Which strain along [100] under uniaxial stress gives HgCdTe2 (P-4m2) a transverse strain of 0.81 %, to a tolerance of 0.07 %? Runs with PET-MAD-S 1.6 in UPET settle the question. Calculations are available at the following settings only: -2, -1, +1 and +2 %.

A first run at +2 % gives −0.64 %. The last value was too low, and a crystal that is stretched in one direction usually shrinks across it. Accordingly, +1 % is tried next and yields −0.30 %.

From the last two runs, a linear estimate puts the target at about −2.3 %. At −2 %, the nearest setting to this, the result is 0.80 %. The result meets the target within the tolerance, and the search stops here, after three runs.